### Selecting a crystal by maximum zone-centre phonon frequency without LO shift from a set of crystals of space group I4/mmm

In this exercise we search among 8 crystals of space group I4/mmm for one whose maximum zone-centre phonon frequency without LO shift is 114.6 cm⁻¹ within 20.0 cm⁻¹. Each candidate is calculated in turn with PBEsol in VASP. Earlier calculations give the bulk modulus of each candidate, as listed in the table below.

```
candidate  bulk modulus (GPa)
K2HgO2                  32.17
Ti3C2N                 278.91
YSc2GaN4               194.90
InPd3                  173.11
SrPd2As2                92.17
Cs5Sr2Sb3               15.54
Sc3InN4                203.28
BaSrBi                  22.59
```

Among crystals of space group I4/mmm, earlier results show that a higher bulk modulus mostly goes with a higher maximum zone-centre phonon frequency without LO shift. This trend helps us decide which candidate to try next. For Sc3InN4, our first candidate, the result is 525.1 cm⁻¹. We are above the target and therefore move to a lower bulk modulus. For BaSrBi, at 22.59 GPa, we find 111.3 cm⁻¹. With this result the search ends, since the crystal matches the target of 114.6 cm⁻¹.